Crystals that contain cobalt: screening by mean nearest-neighbour distance

Using SevenNet-0 in SevenNet, candidates from 12 crystals that contain cobalt are calculated one after the other until one has a mean nearest-neighbour distance within 0.0200 Å of 2.4731 Å. Candidates and their known mean atomic mass:

| candidate | mean atomic mass (u) |
|---|---|
| CoNiCuRh (Pmm2) | 71 |
| K2CoF4 (I4/mmm) | 30 |
| CoNiCuRh (C2) | 71 |
| Ta2CoO6 (P4_2/mnm) | 57 |
| CoPdPt (P3m1) | 120 |
| ScCo2Si2 (I4/mmm) | 44 |
| CrCo10W (Cm) | 69 |
| MnCoNi5Ir (Pmmm) | 75 |
| TiBeCo2 (Heusler) | 44 |
| Co2IrSi6 (I4/mmm) | 53 |
| LiMg2Co3O8 (R3m) | 26 |
| Fe2Co3Cu2Pt7 (P4mm) | 127 |

Guiding the choice: in earlier results for crystals that contain cobalt, those with a higher mean atomic mass mostly had a larger mean nearest-neighbour distance.

1. A first calculation on LiMg2Co3O8 returns 1.9184 Å.
2. With the value too low, CoPdPt comes next for its higher mean atomic mass of 120 u, and it gives 2.6144 Å.
3. Too high. Next is MnCoNi5Ir, which has a lower mean atomic mass (75 u), giving 2.4755 Å.

This is the crystal we were looking for, so the search stops here.